Finding the strain along [001] under uniaxial stress that gives Li2IrO3 (C2/m) the volume per atom I want

The question is at which strain along [001] under uniaxial stress the volume per atom of Li2IrO3 (C2/m) reaches 12.75 Å³, within 0.01 Å³, and PBEsol calculations in VASP are used to find it. The calculations can only be done at 0, +1, +2 and +3 %, not at values in between.

The first run, at 0 %, gives 12.73 Å³. The value so far is too low, and since stretching a crystal usually gives it more volume, the next setting to try is +1 %, which gives 12.79 Å³. No available setting hits the target. The neighbouring settings 0 % and +1 % bracket 12.75 Å³, yet both miss it by more than the tolerance, with 0 % coming closest at 12.73 Å³. Interpolating linearly between them puts the target at roughly +0.3 %.